Which pressure gives LaTiO3 (P-3m1) a density of 6.083 g/cm³? A result within 0.020 g/cm³ counts as a hit. Runs are made with SevenNet-0 in SevenNet 0.13.0. The runs are limited to 0, 2.5, 5 and 10 GPa.

We begin with 5 GPa. This gives 6.143 g/cm³. The result so far is too high. We know that pressure raises the density. So the next run uses 0 GPa. It gives 5.924 g/cm³. A linear estimate from the last two runs points to about 3.6 GPa. We take the nearest setting, 2.5 GPa. The result is 6.038 g/cm³. No setting meets the tolerance. The neighbouring settings 2.5 GPa and 5 GPa bracket the target of 6.083 g/cm³. The closest result comes from 2.5 GPa and is 6.038 g/cm³. A straight line between the two results gives about 3.6 GPa for the target.